The target is a density of 3.4 g/cm³, within 0.1 g/cm³. The candidates are 10 crystals of space group Pmn2_1. One candidate at a time is calculated with PET-MAD-S 1.6+D3(BJ) in UPET 0.3.1.

Already known for all candidates is the mean atomic mass. It appears in the table.

```
candidate,mean atomic mass (u)
Sb2SeSI2,101
Sb4Te3Se3,111
NbVO5,32
CuSbBr2F2,64
TaIrS4,84
Sb2TeSI2,109
AlInAsP,62
AlBN2,16
GaInAsP,73
LiSbBr2F2,54
```

For crystals of space group Pmn2_1, the mean atomic mass and the density tend to rise together. A higher mean atomic mass usually means a higher density. The search uses this pattern.

For Sb2SeSI2, the first candidate, the density is 5.4 g/cm³. This is above the target. The next candidate should have a lower mean atomic mass. The choice is NbVO5 (32 u), which gives 4.1 g/cm³. The target is lower. Hence AlBN2 is tried, whose mean atomic mass is lower at 16 u. Its value is 3.4 g/cm³. This crystal is the one that was looked for.